Goal: find the strain along [0001] under uniaxial stress at which AlInCu2O4 (P-3m1) has a band gap of 0.68 eV within 0.01 eV, using PBE calculations in GPAW. Sampling is restricted to -1.5, -1, -0.5 and 0 %, with nothing in between.

With 0 % as the starting point, the value is 0.65 eV. Too low: that was the outcome of the first run, made at the end of the available range. With the search now confined to one side, -0.5 % is tried next and gives 0.68 eV. The target of 0.68 eV is met within the tolerance, and the search is complete after two runs.